At what biaxial strain in its plane does the band gap of WMoTeS3 (single layer) come to 1.175 eV, within 0.030 eV? To find out, calculations were run with WC in Quantum ESPRESSO. All structures had first been relaxed using r2SCAN, and these calculations start from the relaxed geometries. Calculations are available only at the settings 0, +0.8, +1.6 and +3.2 %.

A first calculation at 0 % gives a value of 1.288 eV. First run: extreme setting, value too high. Only the settings on one side remain, so +0.8 % comes next. Result: 1.156 eV. Since this value is within the tolerance of the target value, no further runs are needed. Interpolation between the runs suggests that 1.175 eV is reached precisely at about +0.685 %.